The in-plane stress of TaNbAg2O6 (R3) should come to -6.55 GPa, within 0.90 GPa. Calculations in GPAW 26.7.0 with PBEsol show at which biaxial strain in the (0001) plane this happens. Runs are possible only at -3, -1.5, +1.5 and +3 %.

The first try uses +1.5 % and yields 3.36 GPa. The value so far is too high. Since more stretching needs more tensile stress, the next run uses -3 %. It gives -8.18 GPa.

With the target between the values at -3 % and +1.5 %, the next setting is -1.5 %, between the two. It yields -3.82 GPa. The target, -6.55 GPa, falls between two neighbouring settings, -3 % and -1.5 %. Neither result lies within the tolerance, so no setting fits. -3 % comes nearest with -8.18 GPa. By linear interpolation, the target corresponds to about -2.4 %.